Finding a crystal with a wanted lattice thermal conductivity at 300 K among crystals that contain sulfur

Which of 13 crystals that contain sulfur has a lattice thermal conductivity at 300 K of 15.58 W/(m K), within 0.60 W/(m K)? We calculate the lattice thermal conductivity at 300 K for one candidate at a time with PET-OMat-S in UPET.

The transverse speed of sound of every candidate is known from earlier calculations. The table lists them.

```
candidate,transverse speed of sound (km/s)
Li8Se3S (Pm-3m),3.118
BeHg2S3 (Imm2),1.939
ZnS (wurtzite),2.951
Mg2ZnCdS4 (P3m1),2.546
K6SeS2 (I4/mmm),2.063
Zn2CdSeS2 (I-4m2),2.368
FeSeS (P2_12_12),4.085
Li6SeS2 (I4/mmm),3.742
CuInS2 (I-42d),2.311
Ga2Se2S (Imm2),2.171
GaCuHg2S4 (I-4),1.994
MgZn2SeS2 (P3m1),2.586
NaInS2 (R-3m),2.648
```

In crystals that contain sulfur, a higher transverse speed of sound tends to come with a higher lattice thermal conductivity at 300 K. Earlier results show this, and it steers the next pick.

The first calculation, for Li8Se3S, gives a lattice thermal conductivity at 300 K of 5.70 W/(m K).

The result falls short of the target, so a higher transverse speed of sound is needed. Li6SeS2 has 3.742 km/s and gives 6.21 W/(m K).

Since the value is too low, the next candidate has a higher transverse speed of sound. That is FeSeS, with 4.085 km/s. Its result is 15.82 W/(m K).

The target was 15.58 W/(m K), and this crystal meets it. We stop after three runs.